The aim of this search is to identify, among 11 crystals of space group R3m, one whose maximum zone-centre phonon frequency without LO shift equals 386.20 cm⁻¹ to within 20.00 cm⁻¹. Each candidate was calculated individually with UPET 0.3.1 at the PET-MAD-S 1.6 level.

The volume per atom of each candidate, as known from earlier calculations, is listed in the table below.

```
candidate   volume per atom (Å³)
Si3Ge7                    21.990
Hg5Te4S                   33.645
TaMoSiC                   13.340
In2AsP                    27.045
TiWC                      12.499
InCuSe2                   24.448
Li2MgGe2Sn                21.101
GaInAsP                   24.296
SrCuAgSi                  21.433
Si6GeC3                   13.934
Ga5As2P2N                 19.331
```

Previous results for crystals of space group R3m show a general tendency for the maximum zone-centre phonon frequency without LO shift to be lower when the volume per atom is larger, and candidates were chosen with this in mind.

We began with Si3Ge7, obtaining a maximum zone-centre phonon frequency without LO shift of 476.79 cm⁻¹. Being above the target, this result points to a larger volume per atom. InCuSe2, with 24.448 Å³, was therefore calculated next and gives 238.32 cm⁻¹. The last two results, connected by a straight line, point to a volume per atom of around 22.924 Å³. Of those remaining, GaInAsP lies nearest at 24.296 Å³ and yields 318.88 cm⁻¹. After three runs, the search was stopped without a match. On the basis of the results obtained and the rule used to guide the search, the crystal sought should have a volume per atom between 21.990 Å³ and 24.296 Å³, but none of the untried candidates falls within this range. The closest value found was that of GaInAsP, at 318.88 cm⁻¹.